Here we search for one setting. What share of Pb replaced by Ge brings the density of Si3PbC4 (P-43m) to 5.3 g/cm³? We accept any result within 0.1 g/cm³. The runs use GPAW with PBEsol. Runs are possible at 0, 33.3, 66.7 and 100 %, and at no other setting.

We begin with a run at 0 %. It returns 5.9 g/cm³.

We started at the extreme setting. The value was too high. So we can only move in one direction, and 33.3 % comes next. It gives 5.3 g/cm³.

That is within the tolerance, so the search ends.